### Finding a crystal with a set formation energy among crystals that contain barium

This search covers 11 crystals that contain barium and looks for a formation energy of -3.198 eV/atom within 0.100 eV/atom, using AM05 as implemented in SIESTA for one candidate after another. For each candidate, the volume per atom is known from earlier calculations and is given in the following table.

| candidate | volume per atom (Å³) |
|---|---|
| BaCaTi2O6 (Amm2) | 12.17 |
| BaSr2Hf3O9 (P-3m1) | 14.00 |
| BaSr2Ti3O9 (P-3m1) | 12.10 |
| Ba3LiN (P6_3/mmc) | 37.67 |
| BaCa3S4 (Pm-3m) | 25.66 |
| Ba2PtH6 (Cmce) | 14.09 |
| BaCd2S3 (Cmmm) | 27.23 |
| Ba3Pb2O7 (I4/mmm) | 17.28 |
| Ba3N (P6_3/mcm) | 40.26 |
| BaTiS3 (P4mm) | 22.02 |
| BaGa3Pt (I4mm) | 21.45 |

Earlier results tell us that for crystals that contain barium, the formation energy is mostly higher when the volume per atom is larger. That guides the choice here.

For Ba2PtH6, the first candidate, the formation energy is -0.656 eV/atom.

Above target, so we go to BaSr2Ti3O9, whose volume per atom is smaller at 12.10 Å³. Result: -3.370 eV/atom.

The linear estimate says a volume per atom of about 12.23 Å³. We pick BaCaTi2O6, whose volume per atom of 12.17 Å³ is the closest available, and obtain -3.254 eV/atom.

This is close enough to the target of -3.198 eV/atom, and the search ends with this crystal after three runs.